Finding the pressure that gives KSi2BO6 (P2_12_12_1) its wanted band gap

For KSi2BO6 (P2_12_12_1), we search for the pressure that brings the band gap to 6.314 eV, within 0.020 eV. Each run uses r2SCAN in the unnamed code. Only the settings 0, 1.5, 3 and 4.5 GPa are available for a run, and the search stays within them.

At 0 GPa, the first calculation yields 6.188 eV. The search starts at the end of the available range, but the value there is too low. As a result, every remaining candidate lies on one side, and 3 GPa comes next. It yields 6.422 eV.

A straight line through the last two runs reaches the target at about 1.6 GPa. The nearest available setting is 1.5 GPa, and it gives 6.311 eV. That is close enough to the target of 6.314 eV, and the search ends here.